## Setting the electron affinity of Al2AsP (R3m) by thickness of a film with (11-20) faces

At what thickness of a film with (11-20) faces does the electron affinity of Al2AsP (R3m) come to 4.657 eV, to within 0.020 eV? I looked for it with PBEsol+D3(BJ), run in PySCF 2.15.1. The crystal structures had been relaxed beforehand with PBEsol, a different method from the one used here. At the moment the only settings I can compute are 5.9, 9.9, 13.8 and 17.7 Å.

Starting at 17.7 Å, I got 4.499 eV. My first run sat at the very end of the available settings. Its value came out too low. So the search can only move in one direction. I ran 13.8 Å next. The result is 4.612 eV. The last step helped, but not enough. 9.9 Å, further along, gives 4.669 eV. This is close enough to 4.657 eV. The search ends after three runs.